Goal: find the biaxial strain in the (001) plane at which Hf2GeSnO8 (Cmmm) has a density of 7.75 g/cm³ (±0.01 g/cm³). All runs used MACE-MPA-0 in MACE. Runs are only available at -0.5, 0, +0.5 and +1 %.

Starting at 0 %: 7.85 g/cm³.

Since stretching a crystal usually lowers its density and the value so far is too high, +1 % is the next setting to try. It gives 7.74 g/cm³.

That is close enough, so the search stops after two runs.